For BN (P6_3/mmc), we search for the biaxial strain in the (0001) plane that gives a density of 2.187 g/cm³, with a tolerance of 0.010 g/cm³. The calculations use GFN1-xTB in tblite 0.8.0. The available settings are -3, -1.5, 0, +1.5 and +3 %. Nothing in between can be computed.

Our starting point is 0 %, with a result of 2.242 g/cm³. We know that stretching a crystal usually lowers its density. With the current value too high, that points towards +3 %, and the run there gives 2.135 g/cm³. The linear estimate from the last two runs is about +1.5 %. At +1.5 %, the nearest available setting, we get 2.186 g/cm³. The result lies within the tolerance, which completes the search.